For Hf4SiGeSn2O16 (Pmmm), which strain along [010] under uniaxial stress brings the uniaxial stress to 1.475 GPa? We accept a result within 0.300 GPa. Calculations are done with PET-OMat-S, using UPET 0.3.1. Only -1, -0.5, +0.5 and +1 % can be used as settings.

Starting at -1 % gives -3.208 GPa.
The value so far is too low. Since more stretching needs more tensile stress, the next setting is -0.5 %. It gives -1.609 GPa.
The linear estimate from the last two runs is about +0.46 %. We take +0.5 %, the closest available setting. The result is 1.464 GPa.
The result lies within the tolerance, so the search is over.